### The mean nearest-neighbour distance of crystals of space group P-3m1 and a search for a chosen value

In this part I wanted to find out which of 15 crystals of space group P-3m1 has a mean nearest-neighbour distance of 2.39 Å, within 0.04 Å. I calculated the mean nearest-neighbour distance for one candidate at a time with r2SCAN in VASP 6.6.1.

The table below lists the mean atomic mass of each candidate, which was already known.

| candidate | mean atomic mass (u) |
|---|---|
| Sb2O3 | 58.3 |
| CaBe2As2 | 41.6 |
| HgPb2Se3 | 142.0 |
| CrMoN2 | 44.0 |
| LaYAu2O4 | 85.7 |
| Ba3Ta2CoO9 | 65.1 |
| Hf2SiN4 | 63.0 |
| LaYSc2O6 | 41.4 |
| HfNbAlC | 77.6 |
| AlIn2Sb3 | 103.7 |
| InBP2 | 46.9 |
| Ta2NbP3 | 91.3 |
| Sr3Sc2TiO9 | 36.3 |
| Al2GaN3 | 27.6 |
| Hf3Mo3C2N4 | 75.3 |

For crystals of space group P-3m1, earlier results suggest that the mean nearest-neighbour distance is mostly larger when the mean atomic mass is higher. I used this rule to pick candidates. I began the search with Ta2NbP3 and obtained 2.52 Å. The value was too high. I therefore picked HfNbAlC, with a lower mean atomic mass of 77.6 u, and got 2.38 Å. This crystal matches the target of 2.39 Å within the tolerance, which ended my search.